The aim is to find the biaxial strain in the (0001) plane at which the minimum direct gap of TiCd2GeO6 (R3) comes to 2.349 eV, within 0.010 eV, using PBE+U calculations in SIESTA. Before these calculations, all structures were relaxed with PBE. The accessible settings are limited to -2, -1, 0, +1 and +2 %, and no intermediate values can be run.

The search starts at 0 %, which gives 2.299 eV. Since the value is too low and a single run gives no direction, a second run follows at +2 %, giving 2.155 eV.

Drawing a straight line through the last two results points to about −0.7 %. At −1 %, the nearest setting available, the result is 2.345 eV. The search is complete, since this value is within the tolerance.